For MnCo4Ni3 (P-4m2), the task is to tune the biaxial strain in the (100) plane until the strain normal to the plane is 0.8 % to within 0.2 %. The calculations were done with PBEsol in the unnamed plane-wave code. Runs are limited to -1.6, -0.8, +0.8 and +1.6 %, and no other settings are available.

I started at -1.6 % and got 1.8 %. The current value is too high, and a crystal that is stretched in a plane usually gets thinner across it. That makes +0.8 % the sensible next step. It gave -1.0 %. Drawing a straight line through the last two results puts the target at roughly -0.74 %. The closest available setting, -0.8 %, gives 0.9 %. That sits within the tolerance of the target, so no further runs are needed. Total: three runs.

Here is the complete set of runs in the order they were made:

| strain (%) | normal strain (%) |
|---|---|
| -1.6 | 1.8 |
| 0.8 | -1.0 |
| -0.8 | 0.9 |